**Screening films with (100) faces by ionisation energy**

Which of the 12 films with (100) faces has an ionisation energy of 7.89 eV, within 0.10 eV, is found by calculating candidates in turn with r2SCAN in GPAW. The table gives the band gap of the candidates, taken from earlier calculations.

| candidate | crystal structure | film | band gap (eV) |
|---|---|---|---|
| Ge(100) | P4_32_12 | 11.9 Å, H-capped | 1.323 |
| ZrSeO(100) | P4/nmm | 3.6 Å | 1.603 |
| In3As2P(100) | Imm2 | 6.4 Å | 0.786 |
| InCl(100) | Cmcm | 6.4 Å | 1.986 |
| AlInAsP(100) | Pmn2_1 | 6.1 Å | 0.970 |
| Ca3H2I4(100) | I4/mmm | 17.9 Å | 3.139 |
| BPS4(100) | I-4 | 10.6 Å | 2.409 |
| Si2Sn(100) | I-4m2 | 8.2 Å, H-capped | 1.002 |
| TaAlO4(100) | C2/m | 11.6 Å | 4.447 |
| SiGeO4(100) | P2_1 | 4.3 Å | 4.942 |
| Mg5Te3Se2(100) | C2/m | 9.2 Å | 2.148 |
| Al2GaSb2As(100) | Imm2 | 10.7 Å | 0.970 |

For films with (100) faces, earlier results indicate that the ionisation energy is mostly higher where the band gap is larger. The choice of candidates follows this trend.

1. Ca3H2I4(100) is calculated first and gives 6.52 eV.
2. Too low, so a larger band gap is chosen: TaAlO4(100), at 4.447 eV. Result: 7.92 eV.

The tolerance is met, and the search ends with this crystal.